The aim is to find the strain along [0001] under uniaxial stress at which the density of CoIr2Ru3 (P-3m1) reaches 15.28 g/cm³, to within 0.01 g/cm³. The density is calculated with PET-OMat-S in UPET. Calculations are available only at the following settings: -1.5, -0.75, 0, +0.75 and +1.5 %.

A first calculation at +1.5 % gives 14.98 g/cm³.

It is known that stretching a crystal usually lowers its density. With the current value too low, the next run therefore uses +0.75 % and returns 15.06 g/cm³.

A straight line through the last two runs reaches the target at about −1.31 %. The nearest available setting is −1.5 %, which gives 15.28 g/cm³.

This value is acceptable, being within the tolerance, and the search concludes with three runs in all.